**Candidates among crystals of space group I4/mmm with a prescribed c-axis phonon-limited resistivity at 300 K**

To find a crystal with a c-axis phonon-limited resistivity at 300 K of 17.0 μΩ cm (tolerance 0.6 μΩ cm) among 11 crystals of space group I4/mmm, we calculated candidates individually with PBEsol in the unnamed code.

For each candidate, the table below lists the Drude plasma energy from earlier calculations.

```
candidate,Drude plasma energy (eV)
Zr2HfC3,3.047
Cu3Pt,6.420
LaCo2Ge2,3.834
CaPd2P2,5.080
ZrTa2C3,6.682
CaNi2Si2,5.451
InAg3,8.643
CuAg2,8.651
Au3Pt,6.799
LaRu2Ge2,4.125
Ag3Pt,6.553
```

In earlier results for crystals of space group I4/mmm, those with a higher Drude plasma energy were mostly found to have a lower c-axis phonon-limited resistivity at 300 K, and the candidates were selected accordingly.

1. We began with ZrTa2C3, whose c-axis phonon-limited resistivity at 300 K comes out as 16.1 μΩ cm.
2. The result falls short of the target. Moving to a lower Drude plasma energy, we calculated Cu3Pt (6.420 eV) and obtained 2.5 μΩ cm.
3. Against the expected trend, Cu3Pt moved the result further from the target. Since the Drude plasma energy does not account for everything, we continued. Being too low, the value calls for a lower Drude plasma energy. For LaCo2Ge2, with 3.834 eV, the result is 12.4 μΩ cm.
4. Next, Zr2HfC3 was chosen for its lower Drude plasma energy of 3.047 eV, since the previous value was too low. It yields 16.7 μΩ cm.

Accordingly, this is the crystal being sought, found after four runs.